At which share of Zn replaced by Be does the density of ZnSe (zinc blende) come to 5.07 g/cm³, to within 0.05 g/cm³? Calculations with PBEsol in the unnamed code are used to find out. Runs are limited to 0, 25, 50, 75 and 100 %.

At 50 %, the calculated value is 4.95 g/cm³.

Too low. With a single point the direction is undetermined, so 0 % is tried next and gives 5.36 g/cm³.

A straight line through the last two runs reaches the target at about 35 %. The nearest available setting is 25 %, which gives 5.18 g/cm³.

Settings 25 % and 50 % are adjacent among those available, and the target of 5.07 g/cm³ lies between their results. Neither result is within the tolerance. The closest is that of 25 %, at 5.18 g/cm³. Linear interpolation between the two results reaches 5.07 g/cm³ at about 37 %.